This section traces a search for the pressure at which the lattice parameter a of Cd2SnTeSe2 (P3m1) equals 4.0844 Å, within 0.0070 Å, based on PET-OMat-S calculations performed in UPET 0.3.1. No settings other than 0, 1.5, 3 and 6 GPa were considered in the runs.

Starting at 0 GPa, the result is 4.2249 Å. The current value is too high, and the physics offers a clear guide here: pressure usually shortens the lattice parameters. Following this, the search turns to 1.5 GPa, where the value is 4.1832 Å. A linear estimate from the last two results places the target near 5.1 GPa. We therefore run at 6 GPa, the closest available setting, and obtain 4.0855 Å. That result is close enough to the target, so no further runs are needed. In total the search took three runs.

For reference, all of these runs are collected in the following table in the order they were made.

```
pressure (GPa)   a (Å)
0               4.2249
1.5             4.1832
6               4.0855
```